At which strain along [0001] under uniaxial stress does the transverse strain of ScInN2 (P-3m1) reach 0.354 %, within 0.050 %? Calculations with PET-MAD-S 1.6 in UPET are used to answer this. Calculations are available at -2.4, -1.2, +1.2 and +2.4 % and at no other settings.

A first calculation is made at -2.4 % and returns 0.494 %. The value so far is too high. Since a crystal that is stretched in one direction usually shrinks across it, the next setting is +1.2 %, which gives -0.224 %.

A linear estimate from the last two results puts the target near -1.7 %. The closest setting that can be used is -1.2 %, where the result is 0.234 %. Both -2.4 % and -1.2 %, adjacent in the list of settings, give results on opposite sides of the target of 0.354 %, and neither is close enough. The nearer is -1.2 %, with 0.234 %. Interpolating linearly between them gives about -1.8 %.